Calculations with PBE in Quantum ESPRESSO were used to find the biaxial strain in the (0001) plane at which the density of NbN (NiAs type) came to 8.12 g/cm³, to within 0.02 g/cm³. Runs were available for -0.8, 0, +0.8 and +1.6 %, and only for these.

At 0 %, the starting point, the result was 8.28 g/cm³. It is known that stretching a crystal usually lowers its density. With the value too high, +0.8 % was chosen next and gave 8.18 g/cm³. A linear estimate from the last two runs put the target at about +1.28 %. The run was made at +1.6 %, the closest setting available, and gave 8.09 g/cm³. No setting met the tolerance. The target of 8.12 g/cm³ lay between the results for the neighbouring settings +0.8 % and +1.6 %, but neither was close enough. The closest was +1.6 %, with 8.09 g/cm³, and a straight line between the two results reached the target at about +1.33 %.